## Screening crystals that contain antimony by shear modulus

Using r2SCAN+D3(BJ) in VASP 6.6.1, we calculate the shear modulus of 8 crystals that contain antimony one at a time until one lies within 0.6 GPa of 44.7 GPa.

The table below lists the mean nearest-neighbour distance of each candidate from earlier calculations.

| candidate | structure | mean nearest-neighbour distance (Å) |
|---|---|---|
| Sb2Te3 | R-3m | 3.031 |
| BiSb7 | R3m | 2.926 |
| AlGaInSb3 | P3m1 | 2.677 |
| In2SbAs | P-4m2 | 2.701 |
| Al3BSb2As2 | Amm2 | 2.368 |
| Al4Ga2Sb3As2P | Pm | 2.488 |
| AlGaIn2Sb4 | Pmm2 | 2.704 |
| Al4Sb3As | P-43m | 2.558 |

Among crystals that contain antimony, a larger mean nearest-neighbour distance has mostly gone with a lower shear modulus in earlier results. The search uses this to choose candidates.

For Al4Ga2Sb3As2P, the first candidate, the calculation gives 39.2 GPa. We need a higher value and therefore a smaller mean nearest-neighbour distance. The next candidate, Al3BSb2As2 (2.368 Å), yields 44.7 GPa. This crystal is the one that was looked for, and the search ends.